Task: find which of 10 single layers has an electron affinity of 4.28 eV, within 0.06 eV. Electron affinity is calculated one candidate at a time with PBEsol in GPAW 26.7.0. The calculations used structures previously relaxed with rev-vdW-DF2.

The band gap of each candidate is known from earlier calculations and is listed below.

```
candidate,band gap (eV)
PbSe,1.2
MoS2,1.7
CrGaS2Br2,0.4
InI,2.2
PbBr2,2.8
WMoTe4,1.1
WS2,1.9
GeBiSbTe4,0.9
CrBr3,1.5
NiI2,0.2
```

Among single layers, a larger band gap has mostly gone with a smaller electron affinity in earlier results. The search uses this to choose candidates. Starting with CrBr3, the calculated electron affinity is 4.71 eV. MoS2 follows, chosen for its larger band gap of 1.7 eV. Result: 4.25 eV. The target is met within the tolerance, and this crystal ends the search.